For VMnSbAs (P3m1), the pressure is varied until the mean nearest-neighbour distance is 2.4995 Å within 0.0020 Å. Each run is a PBEsol calculation in VASP. The settings open to us are limited to 0, 2, 4 and 6 GPa.

Run one is at 0 GPa and gives 2.5171 Å. Next run: 4 GPa, chosen because the value is too high and pressure usually brings the atoms closer together. It gives 2.4834 Å. By a straight line through the last two points, the target lies at about 2.1 GPa. The run at 2 GPa, the closest setting available, gives 2.4996 Å. This is within the tolerance, so the search ends.